### Finding the share of Si replaced by Al that gives CuSiO3 (Pmma) a chosen lattice parameter c

This section describes a search: at which share of Si replaced by Al does the lattice parameter c of CuSiO3 (Pmma) come to 4.651 Å, within 0.002 Å? The calculations were done with r2SCAN+rVV10, using the unnamed code. Keep in mind that calculations can be run only at 0, 8.33, 12.5 and 25 %, so the answer has to be one of these settings.

The first run, at 0 %, gives 4.620 Å.

Since the first run, at the very edge of the range, fell short of the target, the search could only move one way. The run at 12.5 % followed and returned 4.651 Å. This meets the target of 4.651 Å within the tolerance, so no further runs are needed.